The question was which of these 8 sheets that contain antimony reaches an electron affinity of 4.0 eV, give or take 0.1 eV. I worked through them one by one with rVV10 in the unnamed plane-wave code.

I already had the band gap of every candidate from previous calculations, listed below.

\begin{tabular}{lrr}
\hline
candidate & form & band gap (eV) \\
\hline
Bi4Sb2Te9 & 2 layers & 0.427 \\
Bi3SbTe6 & single layer & 0.822 \\
GeSbTe3 & single layer & 0.637 \\
Bi4Sb2Te8S & 2 layers & 0.392 \\
BiSbTeSe2 & parallel, Se over Se & 0.583 \\
SbS2 & 4 layers & 0.954 \\
Bi5SbTe9 & 2 layers & 0.457 \\
Sb4Se3S3 & single layer & 0.798 \\
\hline
\end{tabular}

From what we already know about sheets that contain antimony, a smaller electron affinity usually comes with a larger band gap. That guided the next pick.

The first crystal I calculated was BiSbTeSe2, which gave 5.0 eV.

That was too high. I tried SbS2 next, with a band gap of 0.954 eV, which is larger, and found 4.0 eV.

So this one fits, and I did not need to look further.